Choice of the share of Se replaced by S for a given lattice parameter a of Li2Se (antifluorite)

The aim is to find the share of Se replaced by S at which Li2Se (antifluorite) has a lattice parameter a of 5.854 Å, to within 0.020 Å. Calculations use PBE in VASP. The choice of setting is limited to 0, 25, 50, 75 and 100 %.

The search begins at 0 %, which gives 6.014 Å.

The first run used a setting at one end of the range. Its result was too high. Only settings on one side remain, so the next run uses 50 %. It gives 5.864 Å. That is close enough to 5.854 Å. No further runs are needed.